Among 13 crystals that contain boron, the search looks for a maximum zone-centre phonon frequency without LO shift of 653 cm⁻¹, within 30 cm⁻¹. Each candidate is calculated in turn with PET-MAD-S 1.6 in UPET.

Known volume per atom of the candidates, from earlier calculations, is listed below.

| candidate | volume per atom (Å³) |
|---|---|
| Al4InBN6 (P3m1) | 10.52 |
| AlInB2P4 (R3m) | 16.96 |
| In3BN4 (Pm) | 12.92 |
| Sc2GaB3Sb6 (P3m1) | 23.54 |
| B5As2P3 (C2) | 12.42 |
| GaBSbN (Pmn2_1) | 14.76 |
| In2BSb2As (Imm2) | 26.20 |
| B4As2PN (R3m) | 11.27 |
| AlBSbP (P3m1) | 19.52 |
| Al2InBSb4 (P3m1) | 27.88 |
| Al3GaB2N6 (P3m1) | 9.12 |
| AlB3Sb2N2 (Cm) | 13.17 |
| Sc2InB3N6 (Amm2) | 10.38 |

The choice is guided by earlier results for crystals that contain boron: where the volume per atom is larger, the maximum zone-centre phonon frequency without LO shift is mostly lower.

In2BSb2As is run first and yields 538 cm⁻¹. Below the target. A smaller volume per atom is tried with Sc2GaB3Sb6 (23.54 Å³), which gives 566 cm⁻¹. The last two results, on a straight line, call for a volume per atom near 15.27 Å³. GaBSbN comes closest with 14.76 Å³ and gives 887 cm⁻¹. A straight line through the last two results puts the target at a volume per atom of about 21.16 Å³. Of those left, AlBSbP comes nearest (19.52 Å³) and gives 657 cm⁻¹. This is the crystal the search was for, and no further candidate is checked.